We want to find the strain along [001] under uniaxial stress at which BaP2H4O4 (Ccce) has a band gap of 5.647 eV, give or take 0.004 eV. To find it, we run MS-B86bl in VASP. One thing to keep in mind: the structures were relaxed beforehand with a different method, r2SCAN+D3(BJ). We can only run the calculation at a fixed set of settings, namely -1, -0.5, 0, +0.5 and +1 %.

Starting at 0 %, the result is 5.691 eV.

We're above the target, and from one run we can't see which way to go. The next run, at +0.5 %, gives 5.671 eV.

Using a straight line through the two latest runs, we'd expect the target at about +1.10 %. We run the nearest setting, +1 %, and get 5.648 eV.

This result is within the tolerance, which ends the search.